At which shear strain between [001] and [100] does the mean nearest-neighbour distance of CoPtSiGe (Pmc2_1) reach 2.340 Å, within 0.001 Å? Calculations with PBEsol in VASP answer this. Runs are possible only at the following settings: 0, +1.8, +3.6 and +5.4 %.

Starting at 0 % gives 2.344 Å. The result of the first run, made at an end of the range, is too high. Only settings on one side are left, and +3.6 % comes next, giving 2.335 Å. A straight line through the last two runs reaches the target at about +1.6 %. The nearest available setting, +1.8 %, gives 2.341 Å. The result is within the tolerance, and the search stops.